**On the biaxial strain in the (001) plane required for a specified band gap in B2PN (P-4m2)**

This section seeks the biaxial strain in the (001) plane for which B2PN (P-4m2) attains a band gap of 1.656 eV, allowing a deviation of 0.004 eV. The band gap is calculated with MS2 using GPAW 26.7.0. The calculations were performed on crystal structures that had first been relaxed with r2SCAN. Runs were possible at -1.5, -1, -0.5 and 0 % only, and the discussion below is confined to these settings.

Beginning at 0 %, the first run returns 1.679 eV. The value obtained at the extreme setting used first is too high. This leaves only the settings on one side to be examined, beginning with -1 %, for which the calculation gives 1.644 eV.

The straight line defined by the last two results crosses the target at roughly -0.66 %. The run at -0.5 %, the nearest setting, gives 1.662 eV. No available setting reproduces the target of 1.656 eV within the tolerance. The target lies between the results for the neighbouring settings -1 % and -0.5 %, yet neither is sufficiently close. The nearer of the two is -0.5 %, with 1.662 eV, and a linear interpolation between the two results reaches the target at approximately -0.67 %.